At what biaxial strain in the (11-20) plane does TaSi5C6 (P3m1) attain a mean nearest-neighbour distance of 1.8835 Å, to within 0.0020 Å? Calculations with PET-OMat-S in UPET are used to answer this. Calculations are available only at the following settings: -2.4, -1.6, -0.8 and 0 %.

At 0 %, the initial calculation yields 1.9173 Å. The result up to this point is too high. Given that stretching a crystal usually moves its atoms apart, the setting -1.6 % is examined next. It gives 1.8947 Å. A linear estimate from the two latest runs gives approximately -2.39 %. The nearest available setting is -2.4 %, where the result is 1.8842 Å. This value satisfies the tolerance, and the search therefore ends.